Searching among crystals that contain lithium for a crystal with a set formation energy

Goal: one of 13 crystals that contain lithium with a formation energy of -0.545 eV/atom, within 0.100 eV/atom. Candidates are calculated singly with LDA in SIESTA. Earlier calculations provide the mean nearest-neighbour distance for all candidates, as follows.

| candidate | structure | mean nearest-neighbour distance (Å) |
|---|---|---|
| Sr2LiReO6 | I4/m | 2.02 |
| Li2TaNbO6 | P4/mmm | 2.11 |
| LiSi2N3 | Cmc2_1 | 1.76 |
| LiScZr2O6 | C2/m | 2.00 |
| LiTaO2 | P6_3/mmc | 2.09 |
| Li2CdSn | Heusler | 2.81 |
| SrLi3AuSb2 | R3m | 2.75 |
| Li2As3 | C2/m | 2.46 |
| LiInBi7SbTe14 | Pm | 3.02 |
| Li5AlTeN2 | P4/mmm | 2.07 |
| Na2Li2SeS | R3m | 2.65 |
| LiSiPb | P6_3/mmc | 2.87 |
| LiPt8 | I4/mmm | 2.67 |

Earlier results for crystals that contain lithium show that those with a larger mean nearest-neighbour distance mostly have a higher formation energy. I use this to choose the next candidate.

I start with Li2TaNbO6, which gives -2.892 eV/atom. The result is below the target. Next is LiSiPb, with a larger mean nearest-neighbour distance of 2.87 Å, which gives 0.061 eV/atom. Too high, so I move to a smaller mean nearest-neighbour distance and pick LiPt8 (2.67 Å). The result is -0.178 eV/atom. Linear estimate from the last two runs: a mean nearest-neighbour distance of about 2.36 Å. Of those left, Li2As3 (2.46 Å) is nearest and gives -0.259 eV/atom. After four runs, I stopped the search at this point. The results so far and the rule guiding the search place the wanted crystal at a mean nearest-neighbour distance between 2.11 Å and 2.46 Å, yet none of the candidates I have not tried falls in that interval. The closest result was that of Li2As3, at -0.259 eV/atom.